FeNiPdPt (P2/m): solving for the strain along [100] under uniaxial stress at a wanted Fermi velocity

The aim is the strain along [100] under uniaxial stress at which FeNiPdPt (P2/m) has a Fermi velocity of 3.569 ×10⁵ m/s (tolerance 0.020 ×10⁵ m/s). Runs were done with r2SCAN+rVV10 in VASP 6.6.1. Before these calculations, all crystal structures were relaxed with PBEsol. There are no runs outside 0, +1.5, +3 and +4.5 %, so intermediate settings cannot be checked.

The initial calculation at 0 % gives 3.521 ×10⁵ m/s. Too low at the extreme setting means the remaining settings are all on one side. The next run uses +3 % and returns 3.670 ×10⁵ m/s. From a linear estimate the target lies at about +1.0 %, so next is +1.5 %, the closest available. It gives 3.601 ×10⁵ m/s. Neither 0 % nor +1.5 % gets within the tolerance, although the two are neighbours and their results enclose 3.569 ×10⁵ m/s. Closest: +1.5 % (3.601 ×10⁵ m/s). If the value varied linearly between them, the target would be reached at about +0.9 %.

Each run mentioned above is listed below, in the order it was performed.

```
strain (%)  mean Fermi velocity (×10⁵ m/s)
0                                    3.521
3                                    3.670
1.5                                  3.601
```